**Setting the volume per atom of MoSi2 (I4/mmm) by biaxial strain in the plane normal to [001]**

At what biaxial strain in the plane normal to [001] does the volume per atom of MoSi2 (I4/mmm) reach 12.67 Å³, within 0.09 Å³? Calculations with PBE in the unnamed code answer this. The available settings are -4.37, -0.19, 0, +1.43, +2.12, +2.18 and +3.58 %. No others can be computed.

We start at +2.12 % and get 14.06 Å³.

Current value: too high. Because stretching a crystal usually gives it more volume, we move to 0 %. Result: 13.58 Å³.

A straight line through the last two results points to −4.019 %. The nearest setting we can use is −4.37 %. It gives 12.67 Å³.

That is within the tolerance, so no further run is needed. Total: three runs.